# Which of the crystals that contain oxygen has the wanted mean nearest-neighbour distance

Among 12 crystals that contain oxygen, which has a mean nearest-neighbour distance of 2.04 Å? We accept a deviation of 0.02 Å. The mean nearest-neighbour distance comes from PBEsol calculations in VASP 6.6.1, one candidate at a time.

We already have the mean atomic mass for all candidates. The table lists it.

```
candidate   structure  mean atomic mass (u)
V2ZnCdO7         C2/m                    36
W3MoO12            Cm                    52
LiNbO3         P2_1/c                    30
Sr6SnO8         Fm-3m                    51
In2O            Pn-3m                    82
Zn3AgSbO6        R-3c                    47
AlSbO4        P-42_1m                    35
LiFeSbO4         Pnma                    36
TiCu2WO6          R-3                    45
MgTi2ZnO6          R3                    28
HfTaO4         P2_1/c                    71
SrCaFeBiO6      F-43m                    49
```

Earlier results on crystals that contain oxygen show mean atomic mass and mean nearest-neighbour distance rising together in most cases. So a higher mean atomic mass points to a larger mean nearest-neighbour distance.

We start with Zn3AgSbO6, which gives 1.97 Å. The result falls short of the target, so a higher mean atomic mass is needed. W3MoO12 has 52 u and gives 1.80 Å. The result for W3MoO12 went the wrong way. The mean atomic mass does not fully control the result. The search continues. Since the value is too low, the next candidate has a higher mean atomic mass. That is HfTaO4, with 71 u. Its result is 2.03 Å. The target was 2.04 Å, and this crystal meets it. We stop after three runs.